Screening crystals of space group I4mm that contain selenium for a target minimum direct gap

Using PBEsol in VASP, I calculate the minimum direct gap of 10 crystals of space group I4mm that contain selenium one at a time until one reaches 1.454 eV within 0.060 eV.

Earlier calculations provide the mean nearest-neighbour distance for all candidates, as follows.

| candidate | mean nearest-neighbour distance (Å) |
|---|---|
| Ge3TeSeS | 2.600 |
| Mg5TeSe2S2 | 2.596 |
| Mg4PbSe2S3 | 2.580 |
| Ge4SnTe2Se3 | 2.697 |
| Ba4BiPSe | 3.102 |
| SnPb2TeSe2 | 3.013 |
| Pb5TeSe2S2 | 2.915 |
| ScBiSeO2 | 2.348 |
| LaLuMgSe4 | 2.601 |
| Pb5Te2SeS2 | 2.929 |

In earlier results for crystals of space group I4mm that contain selenium, the minimum direct gap mostly went down when the mean nearest-neighbour distance went up. This guides the search. The first candidate is Mg5TeSe2S2, with a minimum direct gap of 1.772 eV. Above the target. A crystal with a larger mean nearest-neighbour distance comes next, Ge4SnTe2Se3 with 2.697 Å, giving 0.302 eV. A linear estimate from the last two results gives a mean nearest-neighbour distance of roughly 2.618 Å. The closest remaining candidate is LaLuMgSe4 (2.601 Å), which yields 1.477 eV. The result lies within the tolerance, so this crystal is the one sought.